The aim was to find the pressure at which the mean nearest-neighbour distance of CsVMo2O8 (P-3m1) reached 1.889 Å, within 0.002 Å. This was determined by calculations with PBE+U in SIESTA 5.4.2. Only the settings 0, 2, 4 and 8 GPa were open to calculation.

A first calculation at 0 GPa yielded 1.917 Å.

The result up to this point was too high. Because pressure usually brings the atoms closer together, the setting was changed to 4 GPa. This gave 1.890 Å.

The target of 1.889 Å was thereby met within the tolerance, and the search ended after two runs.